## Selecting from crystals that contain aluminium by density

The question is which of 12 crystals that contain aluminium has a density of 4.27 g/cm³ to within 0.08 g/cm³. The density is obtained candidate by candidate from LDA calculations in CP2K. For each candidate, the mean atomic mass is known in advance, as the following table shows.

```
candidate    structure  mean atomic mass (u)
Al2GaInN4        P-42m                 36.82
Al2SeS           P-3m1                 41.25
Al3B3AsN5           Cm                 21.53
Mg3Al2Si3N8         Pm                 20.20
Al4Sb3As          Amm2                 68.52
Al2In2Sb3As       Amm2                 90.48
Al3Ga5As5N3       P3m1                 52.89
Y2ScAlN4          Pmm2                 38.22
TiAl2Cu         Pmn2_1                 41.34
Al4AsN3           P3m1                 28.11
ScAlO3             R3m                 23.99
YAl4BN6           P3m1                 24.31
```

Earlier results for crystals that contain aluminium show that those with a higher mean atomic mass mostly have a higher density, and we use this to guide the choice of the next candidate.

Beginning with Al2SeS, we find a density of 3.06 g/cm³. The value is too low. A higher mean atomic mass should help, so we take Al4Sb3As, whose mean atomic mass is 68.52 u, and obtain 4.24 g/cm³. This crystal satisfies the target of 4.27 g/cm³, which ends the search.